### Share of Cd replaced by In and the gap between filled and empty levels of CdCl2 (sheet)

Sought here is the share of Cd replaced by In at which CdCl2 (sheet) attains a gap between filled and empty levels of 0.29 eV, within 0.01 eV, as calculated with PBEsol in VASP 6.6.1. Calculations can only be run at 0, 8.33, 14.29 and 25 %.

The search begins at 25 %, which gives 0.00 eV. A value that is too low, from a first run at an extreme setting, leaves settings on one side only. Next in line was 14.29 %, which gave 0.25 eV.

Still short of the target after a step in the right direction, the search moves on to 8.33 %, which gives 0.28 eV. Since the result falls within the tolerance of the target, the search ends.